# Bulk modulus as a selection criterion for crystals that contain magnesium

A crystal is sought among 13 crystals that contain magnesium whose bulk modulus lies within 4.00 GPa of 60.25 GPa. The candidates are calculated in turn with PET-OMat-S, run in UPET 0.3.1.

The mean nearest-neighbour distance of each candidate is known from earlier calculations and is listed below.

```json
[
  {"candidate": "Mg4CdS5 (P3m1)", "mean nearest-neighbour distance (Å)": 2.48},
  {"candidate": "Ca3LiMgB3N6 (R-3m)", "mean nearest-neighbour distance (Å)": 1.73},
  {"candidate": "MgZnCd2Se4 (Cm)", "mean nearest-neighbour distance (Å)": 2.57},
  {"candidate": "Mg4Se3S (P3m1)", "mean nearest-neighbour distance (Å)": 2.54},
  {"candidate": "Ba2MgS3 (P-3m1)", "mean nearest-neighbour distance (Å)": 2.98},
  {"candidate": "MgTaHg6 (P-6m2)", "mean nearest-neighbour distance (Å)": 3.00},
  {"candidate": "MgAl2O4 (spinel)", "mean nearest-neighbour distance (Å)": 1.94},
  {"candidate": "Mg4CdSnO6 (P-3m1)", "mean nearest-neighbour distance (Å)": 2.20},
  {"candidate": "Mg2ZnHgTe4 (Cm)", "mean nearest-neighbour distance (Å)": 2.76},
  {"candidate": "MgCdHgS3 (P3m1)", "mean nearest-neighbour distance (Å)": 2.52},
  {"candidate": "MgPb2Se2S (P3m1)", "mean nearest-neighbour distance (Å)": 2.89},
  {"candidate": "MgZnO2 (P4/mmm)", "mean nearest-neighbour distance (Å)": 2.14},
  {"candidate": "LiMgSn (half-Heusler)", "mean nearest-neighbour distance (Å)": 2.77}
]
```

For crystals that contain magnesium, earlier results suggest that a larger mean nearest-neighbour distance usually comes with a lower bulk modulus, so the choice follows that trend.

1. For Ba2MgS3, chosen first, the result is 47.99 GPa.
2. A candidate with a smaller mean nearest-neighbour distance should bring the value up. The next one is MgPb2Se2S, whose mean nearest-neighbour distance is 2.89 Å, and it gives 49.79 GPa.
3. The last two points, taken on a straight line, give about 2.37 Å as the mean nearest-neighbour distance for the target. The nearest remaining crystal is Mg4CdS5, at 2.48 Å, and it yields 54.09 GPa.
4. Joining the last two results by a straight line gives a mean nearest-neighbour distance of about 1.89 Å for the target. Among those left, MgAl2O4 is closest, at 1.94 Å, and it gives 180.01 GPa.
5. Since the value exceeds the target, we turn to a crystal with a larger mean nearest-neighbour distance, Mg4CdSnO6 (2.20 Å). Its result is 129.97 GPa.

In all, five runs were made, with 60.25 GPa as the aim. The results and the guiding rule narrow the mean nearest-neighbour distance of the wanted crystal to the range from 2.20 Å to 2.48 Å. No candidate still untried lies in this range, so the search closes without a match. The best result was Mg4CdS5's, at 54.09 GPa.